A target formation energy among crystals of four elements

There are 14 crystals of four elements to choose from. We want a formation energy of -2.77 eV/atom, with a tolerance of 0.10 eV/atom. MACE computes one candidate at a time with MACE-MPA-0.

From earlier calculations we have the following mean nearest-neighbour distances.

| candidate | structure | mean nearest-neighbour distance (Å) |
|---|---|---|
| Cu2HgGeS4 | Ama2 | 2.306 |
| Ca8MgCdSe10 | P3m1 | 2.852 |
| Na10In2Se3S5 | P1 | 2.682 |
| Cr2PdRuP4 | P-3m1 | 2.327 |
| SrCaTi2O6 | I4mm | 2.027 |
| Ba2LaPO6 | Fm-3m | 2.064 |
| ZnSnAsP | R3m | 2.491 |
| LaSc3Al4O12 | Im-3m | 1.988 |
| Mg4HfSnO8 | C2/m | 2.044 |
| TaNiWMo | F-43m | 2.701 |
| LuAlNiRe | F-43m | 2.729 |
| Al2B2Sb3P | Fmm2 | 2.232 |
| BaCaTi2O6 | Pmm2 | 2.022 |
| Ga8SbAsP6 | Cm | 2.402 |

Earlier results for crystals of four elements show a pattern. Those with a larger mean nearest-neighbour distance mostly have a higher formation energy. This guides the choice.

The first calculation is for Cr2PdRuP4. It yields -0.41 eV/atom. The result lies above the target. So we move to a smaller mean nearest-neighbour distance. BaCaTi2O6, with 2.022 Å, gives -3.24 eV/atom. The linear estimate from the last two results is a mean nearest-neighbour distance of about 2.073 Å. The closest remaining candidate is Ba2LaPO6, with 2.064 Å. Its result is -2.80 eV/atom. That is the crystal we wanted. The search took three runs.